The share of Sc replaced by Al at which YSc2N3 (Pmmm) attains a chosen formation energy

The aim here is to find the share of Sc replaced by Al at which YSc2N3 (Pmmm) has a formation energy of −1.1633 eV/atom to within 0.0300 eV/atom. We address this with PET-OMat-S in UPET. Runs are available at 0, 25, 50, 75 and 100 % and at no other settings.

Our first calculation was done at 100 %. It yields −1.0990 eV/atom. Because the first run was already at a limit of the range and came out too high, the remaining choices all fall on one side. 50 % was next in line and produced −1.4588 eV/atom.

The results at 50 % and 100 % lie on either side of the target, so 75 %, which lies between them, is the next setting to try. It gives −1.1817 eV/atom. That result lies within the tolerance, and no further runs were needed. The search took three runs in total.